We now ask at which biaxial strain in the (100) plane the volume per atom of CoNi2Cu6Pt3 (Pmm2) reaches 12.21 Å³, to within 0.03 Å³, and we answer this with calculations using PBEsol in VASP. The only settings at which we can run the calculation are -2.4, -1.2, 0, +1.2 and +2.4 %.

Our first run is made at -2.4 % and returns 11.95 Å³. We know that stretching a crystal usually gives it more volume. With the current value too low, this points us toward 0 %, and the run there gives 12.19 Å³. The result therefore lies close enough to the target of 12.21 Å³, and we stop after two runs.